The aim of this search is to find which of 10 crystals that contain tin has a Fermi velocity of 6.57 ×10⁵ m/s, within 0.20 ×10⁵ m/s. The Fermi velocity is calculated with PBEsol in Quantum ESPRESSO for one candidate at a time.

For each candidate, the mean nearest-neighbour distance is already known from earlier calculations. These values are listed below.

| candidate | structure | mean nearest-neighbour distance (Å) |
|---|---|---|
| Ag3Sn | Cu3Au type | 2.9432 |
| CoCuAgSn | F-43m | 2.6711 |
| LiMgPtSn | F-43m | 2.7762 |
| LiNi2Sn | Heusler | 2.5621 |
| LiPd2Sn | Heusler | 2.7071 |
| Cu2AgSn | P-6m2 | 2.5146 |
| Cu2AuSn | F-43m | 2.7290 |
| ScPt2Sn | Heusler | 2.8253 |
| LiPt2Sn | Heusler | 2.7121 |
| Ge2SnC | P-4m2 | 2.2179 |

Among crystals that contain tin, earlier results show that those with a larger mean nearest-neighbour distance mostly also have a higher Fermi velocity. This trend guided the choice of candidates.

For LiNi2Sn, the first candidate, the Fermi velocity is 5.32 ×10⁵ m/s.

With the result too low, CoCuAgSn is chosen next for its larger mean nearest-neighbour distance of 2.6711 Å. It gives 4.58 ×10⁵ m/s.

Against the rule of thumb, CoCuAgSn lies further from the target than the previous candidate. Evidently the mean nearest-neighbour distance is not all that counts, and further candidates are considered. Since the result lies below the target, the next candidate should have a larger mean nearest-neighbour distance. This is ScPt2Sn, with 2.8253 Å, and its calculation gives 6.46 ×10⁵ m/s.

This value meets the target within the tolerance, so this crystal is the one being looked for.